Screening crystals that contain carbon for a given band gap

The aim is to find which of 9 crystals that contain carbon has a band gap of 4.2 eV, within 0.2 eV. The band gap is calculated with PBE+D3(BJ) in the unnamed plane-wave code, one candidate at a time.

The mean atomic mass of each candidate is already known and is listed in the table below.

```
candidate       structure  mean atomic mass (u)
H2C2O                P2_1                     8
KC2                P6/mmm                    21
ZrC             rock salt                    52
H3C2N              Cmc2_1                     7
H14C4N10Cl2O           P1                     9
SiC           zinc blende                    20
W2C                 P-3m1                   127
PCS4               P6/mmm                    29
PH12C6SN3             R3m                     8
```

In earlier results for crystals that contain carbon, those with a higher mean atomic mass mostly had a smaller band gap. The search relies on this trend when choosing candidates.

The first calculation is made for PCS4 and yields 0.0 eV.

The result lies below the target, so the search turns to H3C2N, whose mean atomic mass of 7 u is lower. Its calculated value is 6.4 eV.

A linear estimate from the last two results suggests a mean atomic mass of roughly 15 u. The closest remaining candidate is SiC (20 u), which yields 1.4 eV.

From the last two results, a linear estimate puts the target at a mean atomic mass of about 13 u. The best match among the remaining candidates is H14C4N10Cl2O, with 9 u. It gives 4.1 eV.

That result is within the tolerance, so this is the crystal that was sought.